# Screening crystals that contain strontium for a target maximum zone-centre phonon frequency without LO shift

Problem: which of 11 crystals that contain strontium has a maximum zone-centre phonon frequency without LO shift of 532.0 cm⁻¹, to within 30.0 cm⁻¹? We calculate the maximum zone-centre phonon frequency without LO shift with SevenNet-l3i5 in SevenNet, one candidate at a time. From earlier calculations we have the following values of volume per atom for the candidates.

```
candidate	structure	volume per atom (Å³)
Sr4NbAsO8	C2/m	15.25
Sr6SiGeO2	P4/mmm	26.24
SrAuBi	P6_3/mmc	31.09
SrHfAl2O6	P4/mmm	10.20
BaSrV2S6	P-6m2	21.83
Sr2Ti2P2OF2	I4/mmm	17.44
Sr2Li2SeSF2	P4mm	18.71
Sr2ScTaO6	Pmm2	13.71
SrZrI2	P-3m1	29.99
Ba2SrHf3O9	P-3m1	14.63
SrLi4CS	P-6m2	17.87
```

Among crystals that contain strontium, a larger volume per atom has so far mostly gone with a lower maximum zone-centre phonon frequency without LO shift. This guides the choice of the next candidate. We start with SrZrI2 and obtain 157.2 cm⁻¹. The result is below target, so BaSrV2S6, with a smaller volume per atom of 21.83 Å³, is next. It gives 344.9 cm⁻¹. Drawing a straight line through the last two results, we expect the target at a volume per atom of roughly 13.70 Å³. We take Sr2ScTaO6 (13.71 Å³) and obtain 768.7 cm⁻¹. From the last two results, a linear estimate gives a volume per atom of about 18.25 Å³. Among the crystals not yet calculated, SrLi4CS is closest with 17.87 Å³. Its result is 531.6 cm⁻¹. That makes it the crystal we set out to find.